For GaSb (zinc blende), find the share of Sb replaced by Bi at which the lattice parameter a comes to 6.4891 Å within 0.0100 Å. Each run is a calculation with optB88-vdW in CP2K. The setting must be one of 0, 25, 50, 75 and 100 %, as no other runs are possible.

To begin, 0 % is tried, giving 6.2448 Å.
Result of the first run: too low, at an extreme setting. That leaves the settings on one side only. Next: 50 %, which gives 6.3620 Å.
Not far enough yet, so the search continues past the last setting to 75 %, with 6.4230 Å.
Since the last step helped but fell short, 100 % comes next. It gives 6.4831 Å.
Here the result meets the target of 6.4891 Å within the tolerance, and the search is finished.